# The pressure at which NaLiI6O16 (P-4) reaches the wanted lattice parameter a

To find the pressure at which NaLiI6O16 (P-4) has a lattice parameter a of 7.8166 Å (within 0.0300 Å), I did a series of PBE runs with the unnamed plane-wave code. We can run at 0, 2.5, 5 and 10 GPa, but not at anything in between or beyond those.

I started at 0 GPa, which gave 8.0910 Å.
So far the value had come out too high. As pressure usually shortens the lattice parameters, the sensible next step was 5 GPa, and that run gave 7.6667 Å.
A straight line through the last two runs reaches the target at about 3.2 GPa. The nearest available setting is 2.5 GPa, which gave 7.8337 Å.
That falls within the tolerance, so no further runs were needed.

I've listed every run below in the order it was carried out.

```
pressure (GPa)   a (Å)
0               8.0910
5               7.6667
2.5             7.8337
```